Exercise: the density of MgS (rock salt) as a function of the biaxial strain in the (001) plane

The task in this exercise is to find the biaxial strain in the (001) plane that brings the density of MgS (rock salt) to 2.60 g/cm³, to within 0.01 g/cm³, using MS2 as implemented in GPAW 26.7.0. Calculations are available only at the following settings: -1, 0, +1 and +2 %.

We begin at +1 % and obtain 2.64 g/cm³. The value so far is too high. Because stretching a crystal usually lowers its density, the next setting should lie on the side this indicates, so we try +2 %. It gives 2.61 g/cm³. With this result inside the tolerance, the search ends after two runs.